**Lattice parameter a of GaCuTeO (P3m1) as a function of pressure**

Target: a lattice parameter a of 3.587 Å ± 0.003 Å for GaCuTeO (P3m1). Setting varied: pressure. Method: PBE+U in GPAW. Runs are available only at 0, 1.5, 3 and 4.5 GPa.

At 4.5 GPa, the starting point, the result is 3.519 Å. The result so far is too low. Since pressure usually shortens the lattice parameters, the next run uses 1.5 GPa, which gives 3.564 Å. A straight line through the last two runs reaches the target at about 0.0 GPa. The nearest available setting, 0 GPa, gives 3.589 Å. This meets the target of 3.587 Å within the allowed deviation. No further runs are needed.

The following table gives every run in the sequence in which it was carried out.

| pressure (GPa) | a (Å) |
|---|---|
| 4.5 | 3.519 |
| 1.5 | 3.564 |
| 0 | 3.589 |